At which pressure does the mean nearest-neighbour distance of Si4GeSnO12 (C2) come to 1.5983 Å, within 0.0010 Å? I answered this with calculations using rigid-ion Morse in LAMMPS. Only 0, 2, 4 and 8 GPa can be used as settings.

At 4 GPa, the first calculation yields 1.6057 Å. At this point the result was too high. It is known that pressure usually brings the atoms closer together, so the next run used 8 GPa and gave 1.5989 Å. The value is within the tolerance, so the search was complete after two runs.